I looked for the biaxial strain in the (0001) plane at which the density of Sr2NCl (R-3m) reaches 3.96 g/cm³, within 0.01 g/cm³, by calculating it with PBE in VASP. Only -4.5, -3, -1.5 and 0 % can be used as settings.

At −4.5 %, the first calculation yields 4.23 g/cm³.

I found the value to be too high. As stretching a crystal usually lowers its density, the next setting to try was −3 %, and it gave 4.13 g/cm³.

A straight line through the last two runs reaches the target at about −0.5 %. The nearest available setting is 0 %, which gives 3.96 g/cm³.

This falls within the tolerance, which ends the search after three runs.